## Selecting from crystals that contain bismuth by effective electron mass

We look for a crystal among 11 crystals that contain bismuth whose effective electron mass is 0.59 mₑ, to within 0.04 mₑ. Each candidate is calculated in turn with PBEsol, using VASP. The table below gives the band gap of the candidates, as obtained in earlier calculations.

| candidate | structure | band gap (eV) |
|---|---|---|
| ScAl2BiO6 | R3 | 2.9 |
| LaBi2ClO4 | P4/mmm | 1.1 |
| Sc3BiO6 | R-3 | 3.0 |
| Cs2LiBiBr6 | Fm-3m | 2.8 |
| SnPbBi2Cl2O4 | Amm2 | 1.3 |
| SnPbBi2O6 | R32 | 0.8 |
| ScBiSO2 | Cmcm | 1.4 |
| In2BiSe4 | P4/nnc | 1.5 |
| Ta2BiPSe4O4 | Cm | 1.4 |
| Cs2BiSbTe4 | C2/m | 0.8 |
| LiHf2BiO6 | R3 | 3.1 |

Earlier results for crystals that contain bismuth show that those with a larger band gap mostly have a larger effective electron mass. This guides the choice of the next candidate.

For Cs2BiSbTe4, the first crystal calculated, the result is 0.14 mₑ. Since the value is too low, the next candidate is In2BiSe4, with a larger band gap of 1.5 eV. Its result is 0.28 mₑ. Following a straight line through the last two results, the target should lie near a band gap of 3.0 eV. The closest remaining candidate, Sc3BiO6 at 3.0 eV, gives 1.44 mₑ. This is too high, so a crystal with a smaller band gap is next: Cs2LiBiBr6, whose band gap is 2.8 eV. It gives 0.48 mₑ. From a linear estimate through the last two results, the target lies near a band gap of 2.8 eV. The closest remaining candidate is ScAl2BiO6, at 2.9 eV, which gives 0.59 mₑ. This is within the tolerance: ScAl2BiO6 has a value of 0.59 mₑ.